Search over strain along [0001] under uniaxial stress for a set band gap of GaN (wurtzite)

The task is to find the strain along [0001] under uniaxial stress for which the band gap of GaN (wurtzite) equals 1.783 eV, allowing 0.004 eV. Runs are done with PBE in FLEUR. The available settings are -2, -1, 0, +1 and +2 %. No runs are possible between or beyond them.

Run 1, at 0 %, gives 1.723 eV. Since the value is too low and one run cannot show the trend, a run at -1 % follows. It gives 1.774 eV. Moving on in the same direction to -2 %, since the last step fell short, gives 1.783 eV. This is close enough to 1.783 eV, so the search ends here, after three runs.